Finding a crystal with a given effective hole mass among crystals of space group Cm

Which of 9 crystals of space group Cm has an effective hole mass of 0.456 mₑ, within 0.020 mₑ? I calculate the effective hole mass with r2SCAN in VASP, one candidate at a time. The crystal structures used here had been relaxed beforehand with PBE+D3(BJ). The minimum direct gap of each candidate is known from earlier calculations and is listed below.

```
candidate     minimum direct gap (eV)
Mo4SeS7                           1.5
HfPtSe3S                          1.1
In2TeSe                           0.6
Hf5Se4S6                          0.9
AlGaIn4Se3S3                      1.7
Hf3Se2S4                          1.1
GaB3AsN3                          0.7
ZrHf2Se3S3                        1.0
WMoSe2S2                          1.5
```

Earlier results for crystals of space group Cm show that those with a larger minimum direct gap mostly have a larger effective hole mass. I use this to choose the next candidate. The search begins with WMoSe2S2. Its effective hole mass is 0.731 mₑ. The result is above the target. Next is Hf5Se4S6, with a smaller minimum direct gap of 0.9 eV, which gives 0.566 mₑ. Too high, so I move to a smaller minimum direct gap and pick GaB3AsN3 (0.7 eV). The result is 0.365 mₑ. No untried candidate has a minimum direct gap in the window from 0.7 eV to 0.9 eV, which is where the results and the search rule point. I therefore end the search after three runs. The nearest value came from GaB3AsN3: 0.365 mₑ.